The question is at which biaxial strain in the plane normal to [001] the volume per atom of CdS (zinc blende) reaches 26.18 Å³, within 0.03 Å³. We answer it with PBE calculations in the unnamed code. Keep in mind that the calculations are available at -2.9, -0.83, 0 and +1.06 % and at no other settings.

Run 1 is at 0 % and yields 26.03 Å³.

The current value is too low, and stretching a crystal usually gives it more volume. This points to +1.06 % as the next setting. The run gives 26.18 Å³. This is acceptably close to the target of 26.18 Å³, so the search is complete.